Which of 13 films with (11-20) faces has an ionisation energy of 5.932 eV, within 0.080 eV? The ionisation energy is calculated with r2SCAN in the unnamed code, one candidate at a time. Before these calculations, all structures had been relaxed with PBEsol. Each candidate's band gap is known from earlier calculations and appears in the following table.

| candidate | crystal structure | film | band gap (eV) |
|---|---|---|---|
| GaAlAs2(11-20) | R3m | 18.0 Å | 1.19 |
| MgSnAs2(11-20) | R3m | 6.4 Å | 0.16 |
| Al3Ga2SbAs4(11-20) | R3m | 4.1 Å | 1.93 |
| Sc3InN4(11-20) | R-3m | 6.4 Å | 1.23 |
| AlBiO3(11-20) | R3c | 10.7 Å | 2.57 |
| YScInN3(11-20) | P3m1 | 5.0 Å | 0.73 |
| Cd4As2S(11-20) | P3m1 | 6.7 Å | 1.36 |
| ScInO3(11-20) | R3c | 5.4 Å | 2.66 |
| ZnHgSeS(11-20) | R3m | 4.1 Å | 2.06 |
| GeSn3C2(11-20) | P3m1 | 7.5 Å | 0.40 |
| AlGa4P2N3(11-20) | R3m | 3.4 Å | 2.67 |
| Ge2Sn(11-20) | P3m1 | 8.5 Å, H-capped | 1.00 |
| CaCdGeP2(11-20) | P6_3mc | 4.0 Å | 0.67 |

Among films with (11-20) faces, a larger band gap mostly goes with a higher ionisation energy, according to earlier results. The choice of candidate follows this.

Calculated first, Sc3InN4(11-20) gives an ionisation energy of 4.093 eV. Since the value is too low, AlGa4P2N3(11-20) follows, with its larger band gap of 2.67 eV. The result is 5.953 eV. This crystal meets the target within the tolerance, which ends the search.